Which pressure gives NiPdSiGe (Pm) a lattice parameter b of 3.412 Å, within 0.003 Å? We address this with r2SCAN calculations in VASP. Calculations are available only at 0, 3, 6 and 9 GPa.

The first run, at 6 GPa, gives 3.391 Å.

The result to date is too low. The next step follows from the fact that pressure usually shortens the lattice parameters. Setting 3 GPa gives 3.411 Å.

The search is complete after two runs, as this result lies within the tolerance.